Suppose we need the minimum direct gap of Al3B5N8 (Pmm2) to be 2.761 eV, within 0.010 eV. We find the pressure that achieves this by calculating with rev-vdW-DF2 in VASP 6.6.1 at one setting after another. Only a fixed set of settings is available for the runs, namely 0, 2, 4 and 8 GPa.

At 0 GPa, the starting point, the calculation yields 3.021 eV.

We started at the edge of the range of settings. That result was too high, which left only the settings on one side as candidates. Of these, 2 GPa came next, with a result of 2.842 eV.

We are closer but not there yet. Continuing in the same direction to 8 GPa, we find 2.721 eV.

The target lies between the results at 2 GPa and 8 GPa, so we next try 4 GPa, which lies between them. It gives 2.755 eV.

That is close enough to the target of 2.761 eV, and no further runs were needed. In total the search took four runs.

To reach 2.761 eV exactly, one would need about 3.86 GPa, as interpolation between the runs shows.